Among 13 films that contain germanium, the aim is one with a surface energy of 1.15 J/m², within 0.05 J/m². Candidates are calculated one after another with SevenNet-0+D3(BJ) in SevenNet.

For each candidate, the mean nearest-neighbour distance is known from previous calculations:

```
candidate	crystal structure	film	mean nearest-neighbour distance (Å)
HfGeO4(010)	Cmmm	10.0 Å	1.945
ZrGeO4(010)	Cmmm	16.9 Å	1.945
Si3GeO8(100)	Cmmm	9.1 Å	1.756
Ca4SiGe(101)	P4/mmm	8.2 Å	3.047
SiGeN2O(100)	P2_1	4.8 Å	1.663
Al2SiGeO7(010)	Cm	3.9 Å	1.768
Mg6SiGe2(100)	Immm	6.8 Å	2.714
SiGeO4(010)	P2_1/c	8.7 Å	1.775
LiGeBO4(100)	I-4	4.5 Å	1.577
GeSnO4(100)	P-42_1m	6.9 Å	1.905
TiGeO4(010)	Cmmm	12.9 Å	1.875
GeO2(100)	rutile	6.6 Å	1.864
SiGe2Pb3C6(10-10)	P31m	5.2 Å	1.902
```

The choice of candidates rests on earlier results for films that contain germanium: those with a larger mean nearest-neighbour distance mostly have a lower surface energy.

The search begins with TiGeO4(010), whose surface energy is 1.03 J/m². That is too low, so the next candidate has a smaller mean nearest-neighbour distance: Al2SiGeO7(010), at 1.768 Å. It gives 2.29 J/m². The linear estimate from the last two results is a mean nearest-neighbour distance of about 1.865 Å. The closest remaining candidate is GeO2(100), at 1.864 Å, giving 1.15 J/m². This crystal is the one being sought, so the search ends after three runs.